Which of 11 crystals that contain indium has a shear modulus of 31.79 GPa, give or take 1.00 GPa? To answer this, we calculate the shear modulus of one candidate after another, using PET-MAD-S 1.6 in UPET. From earlier calculations we know the mean nearest-neighbour distance of each candidate, and these values are collected in the table that follows.

\begin{tabular}{lrr}
\hline
candidate & structure & mean nearest-neighbour distance (Å) \\
\hline
Al4InSb2As3 & Cm & 2.522 \\
In2B2AsP3 & Pmm2 & 2.183 \\
In8SbAs6P & Cm & 2.626 \\
InAg2Sb & P-6m2 & 2.830 \\
AlGaIn2Sb4 & Cm & 2.703 \\
Ga3In4As7 & C2 & 2.521 \\
AlGa2In3As3N3 & P3m1 & 2.159 \\
InAu3Sn4 & P-3m1 & 2.853 \\
In5BiSb3P & R3m & 2.757 \\
Ga2InAsP2 & P3m1 & 2.427 \\
Al5Ga2InAs6N2 & Pm & 2.208 \\
\hline
\end{tabular}

Earlier results for crystals that contain indium show that those with a larger mean nearest-neighbour distance mostly have a lower shear modulus, and we use this to guide the choice of candidates.

As a first candidate we take InAg2Sb, which gives 8.71 GPa. Since we are below the target, the next candidate should have a smaller mean nearest-neighbour distance. We choose Ga2InAsP2, whose mean nearest-neighbour distance is 2.427 Å, and get 38.53 GPa. From the last two results, a linear estimate gives a mean nearest-neighbour distance of roughly 2.518 Å. Among the candidates left, Ga3In4As7 is nearest with 2.521 Å. The result is 31.39 GPa. That makes this crystal the one sought, and no further candidates need to be checked.